### Biaxial strain in the (0001) plane and the mean nearest-neighbour distance of LaYAl2O6 (R32)

For LaYAl2O6 (R32), the biaxial strain in the (0001) plane is varied until the mean nearest-neighbour distance reaches 2.034 Å, within 0.003 Å. Each value comes from PET-OMat-S in UPET. Runs are only possible at the settings -2.4, -1.2, 0, +1.2 and +2.4 %.

We start at 0 % and obtain 2.002 Å. The value so far is too low. Since stretching a crystal usually moves its atoms apart, the next setting is +1.2 %, which gives 2.017 Å. A straight line through the two latest runs hits the target near +2.6 %, so the next run is at +2.4 %. It gives 2.032 Å. That is close enough to the target of 2.034 Å, and no further runs are needed.